Tuning the band gap of PdSeS (P2_1/c) by share of Pd replaced by Pt

Goal: the share of Pd replaced by Pt at which the band gap of PdSeS (P2_1/c) reaches 0.801 eV, within 0.070 eV. Calculations use PBEsol in VASP 6.6.1. The available settings are 0, 50, 75 and 100 %. No others can be run.

Starting point: 75 %. Result: 0.596 eV. The value lies below the target. A second run at 0 % should show the direction. It gives 0.000 eV. The change was in the wrong direction. A run at 100 %, on the other side, gives 0.967 eV. The target of 0.801 eV is not met by any setting. It lies between the results for 75 % and 100 %. Both miss the tolerance. 100 % gives the closest value, 0.967 eV. Interpolation suggests about 89 %.